Target lattice parameter c of GaInAs2 (R3m) and the corresponding share of In replaced by Al

Calculations with MACE-MPA-0+D3(BJ) in MACE were used to find the share of In replaced by Al at which GaInAs2 (R3m) attains a lattice parameter c of 7.142 Å, within 0.020 Å. Runs are restricted to the settings 0, 33.3, 66.7 and 100 %.

At 66.7 %, the first calculation yielded 7.032 Å.

As the value was too low and the direction of change was not yet known, a second run was made at 100 %. It gave 6.930 Å.

According to a straight line through the two latest results, the target lies at about 31 %. At 33.3 %, the nearest possible setting, 7.142 Å was obtained.

The target of 7.142 Å was thus met within the tolerance, and no further runs were made.